The question here is at which pressure the mean nearest-neighbour distance of HfSnSe4 (P4/mmm) reaches 2.824 Å, within 0.002 Å. We answer it with PET-MAD-S 1.6 calculations in UPET. Keep in mind that calculations can be run only at 0, 1, 2 and 4 GPa, so the answer has to be one of these settings.

We start at 0 GPa and obtain 2.836 Å.

The result so far is too high, and pressure usually brings the atoms closer together. On that basis the search continues with 1 GPa, which returns 2.824 Å.

This is within the tolerance, so the search ends here.